Screening of point defects in crystals that contain selenium for a chosen change in volume per atom

Which of 11 point defects in crystals that contain selenium has a change in volume per atom of -1.795 %, within 0.300 %? To answer this, the change in volume per atom was calculated for one candidate at a time with r2SCAN+D3(BJ) in GPAW. For reference, the table below lists the distance to the site's neighbours of all candidates, taken from earlier calculations.

| candidate | crystal structure | defect | mean distance to neighbours (Å) |
|---|---|---|---|
| Nb2W2SeS7 | P3m1 | 14.3% Sb | 2.999 |
| HfTi4Se5S5 | P3m1 | 20% As | 2.594 |
| Ga2TeSe | R3m | 25% Bi, −1.2% biaxial strain in the (0001) plane | 2.728 |
| NbSe2 | CdI2 type | 11.1% Bi | 2.777 |
| TaSe2 | P6_3/mmc | 25% V | 2.522 |
| ZrSnSe4 | P-3m1 | Ga-doped, cell of 24 atoms | 2.622 |
| Ta2Se | P4/nmm | 12.5% Sb | 3.024 |
| Al4Se3S | P3m1 | Sn-doped, cell of 32 atoms | 2.632 |
| GaTlTeSe | R3m | Br-doped, cell of 28 atoms | 2.691 |
| TiSn2Se2S4 | P3m1 | 25% Al | 2.517 |
| Ga3InSe4 | P3m1 | 25% Sb, −1% biaxial strain in the (0001) plane | 2.874 |

In earlier results for point defects in crystals that contain selenium, a larger distance to the site's neighbours usually came with a larger change in volume per atom. Candidates were selected with this in mind.

The search opens with TiSn2Se2S4 with 25% Al, whose change in volume per atom comes out at -3.192 %. Below target. Next is Sn-doped Al4Se3S, chosen for its larger distance to the site's neighbours (2.632 Å), with the result -0.243 %. The linear estimate based on the last two results is a distance to the site's neighbours of about 2.571 Å. Of the candidates not yet calculated, HfTi4Se5S5 with 20% As (2.594 Å) lies nearest and yields -0.616 %. The value lies above the target. The search therefore moves to TaSe2 with 25% V, whose distance to the site's neighbours of 2.522 Å is smaller, and obtains -1.620 %. This matches -1.795 % within the tolerance, and the search ends with this crystal.